### Finding the biaxial strain in the (110) plane that gives LaYSc2O6 (I-42m) a wanted density

The aim is to find the biaxial strain in the (110) plane at which LaYSc2O6 (I-42m) has a density of 5.46 g/cm³, to within 0.01 g/cm³. Runs are made with PBEsol in GPAW. The calculations are limited to 0, +0.5, +1 and +1.5 %, and no other settings are possible.

Starting at +1 %, the value comes out as 5.43 g/cm³. So far the result is too low. From physics we know that stretching a crystal usually lowers its density. Following that, the next run is at +0.5 %, which gives 5.46 g/cm³. Since this lies within the tolerance, the setting is accepted and the search ends.